## Finding the biaxial strain in the (001) plane at which Si7Ge (P-43m) reaches a set strain normal to the plane

Which biaxial strain in the (001) plane brings the strain normal to the plane of Si7Ge (P-43m) to −1.652 %, within 0.200 %? Calculations with r2SCAN, done in GPAW, settle this. The choice of setting is limited to -2.4, -1.2, +1.2 and +2.4 %.

The first run, at +1.2 %, gives −0.882 %. The value so far is too high. Since a crystal that is stretched in a plane usually gets thinner across it, the next setting is +2.4 %. It gives −1.766 %. This is within the tolerance. The search ends.